### Finding the right biaxial strain in the (001) plane for the density of Hf2Au (I4/mmm)

Our aim was to tune the biaxial strain in the (001) plane until the density of Hf2Au (I4/mmm) came within 0.01 g/cm³ of 15.46 g/cm³. All runs were done in the unnamed code with PBEsol. Our choice was restricted to the settings we could actually run, which were 0, +0.8, +1.6 and +2.4 %.

The first run, at +2.4 %, gives 15.24 g/cm³.
Our current value is too low. From physics we expect that stretching a crystal usually lowers its density. Following that, we chose +0.8 %, and it gave 15.38 g/cm³.
A linear estimate based on the last two runs gives about -0.11 %. We ran 0 %, as close to that as possible, and obtained 15.46 g/cm³.
That is within the tolerance, so the search stops here.